The target is an elastic constant C11 of 71.29 GPa, within 3.00 GPa. There are 9 crystals of two elements to choose from. Candidates are calculated one by one, using PBE+D3 in GPAW 26.7.0. We start from known values. Earlier calculations give the mean nearest-neighbour distance of all candidates, listed here.

```
candidate             mean nearest-neighbour distance (Å)
ZnSe (zinc blende)                                 2.4496
Mg2Ge (antifluorite)                               2.7451
SrO (rock salt)                                    2.5812
LiPb (CsCl type)                                   3.0474
AlSb (wurtzite)                                    2.6744
Mg2Si (antifluorite)                               2.7205
Mg2Sn (antifluorite)                               2.9146
CdSe (wurtzite)                                    2.6403
BaHg (CsCl type)                                   3.5941
```

Earlier results cover crystals of two elements. In them, the elastic constant C11 is mostly lower where the mean nearest-neighbour distance is larger. This helps decide which candidate to try. The first candidate is ZnSe. Its elastic constant C11 comes out at 88.01 GPa. Too high. The next candidate needs a larger mean nearest-neighbour distance. That is SrO, at 2.5812 Å. Its result is 177.33 GPa. The result for SrO moved away from the target. This goes against the rule of thumb. So the mean nearest-neighbour distance is not all that counts. The search goes on. As the result was too high, BaHg followed, with a larger mean nearest-neighbour distance of 3.5941 Å. It gave 40.49 GPa. This lies below the target. A smaller mean nearest-neighbour distance should help. Mg2Sn is taken next, with a mean nearest-neighbour distance of 2.9146 Å. The result is 69.84 GPa. The value lies within the tolerance. The crystal we wanted has been found.